This search uses r2SCAN in VASP to calculate the net spin moment per atom of 12 crystals of space group P4/mmm, one at a time, until one comes to 0.91 μB within 0.08 μB.

From previous calculations, the density of states near the Fermi level of every candidate is known. The table lists them.

| candidate | DOS within 0.2 eV of the Fermi level (states/eV per atom) |
|---|---|
| SrYFe2O5 | 0.2 |
| FeNi3 | 1.0 |
| TaFePb2O6 | 0.1 |
| Ca2ZrRuO6 | 0.2 |
| Ba2NbRuO6 | 0.2 |
| Mn2AlCo4Ge | 0.4 |
| MnZn2 | 0.5 |
| Mn2CoPt | 0.5 |
| SrLaFe2O5 | 0.2 |
| La2AlRuO6 | 0.2 |
| MnFePt6 | 0.6 |
| Fe4Co5Ni | 0.5 |

In earlier results for crystals of space group P4/mmm, a larger net spin moment per atom mostly came with a higher density of states near the Fermi level, so the density of states near the Fermi level serves as a guide. We start with FeNi3. Its net spin moment per atom comes out at 1.24 μB. Too high, so the next pick has a lower density of states near the Fermi level. That is MnFePt6, at 0.6 states/eV per atom, and it comes out at 1.18 μB. The result is above the target. Moving to a lower density of states near the Fermi level, we try MnZn2 (0.5 states/eV per atom), which gives 1.14 μB. Above target. Next is Mn2AlCo4Ge, chosen for its lower density of states near the Fermi level (0.4 states/eV per atom), and it gives 1.14 μB. That is too high, so a crystal with a lower density of states near the Fermi level is next: SrYFe2O5, whose density of states near the Fermi level is 0.2 states/eV per atom. It gives 0.95 μB. That is a match, which ends the search after five runs.